The question here is at which biaxial strain in the (0001) plane the mean nearest-neighbour distance of TiMnO3 (R3c) reaches 1.9062 Å, to within 0.0020 Å. We answer it with r2SCAN calculations in VASP. Runs were not possible at arbitrary settings. We could use -3, -1.5, 0, +1.5 and +3 % and no others.

Our first calculation is at 0 %. The result is 1.9159 Å.

The result so far is too high. Since stretching a crystal usually moves its atoms apart, the next setting should lie on the side that corrects this, so we ran −1.5 %, which gave 1.9061 Å.

This result meets the target within the tolerance, so we stopped the search at this point.

An interpolation between the runs suggests that about −1.48 % would give exactly 1.9062 Å.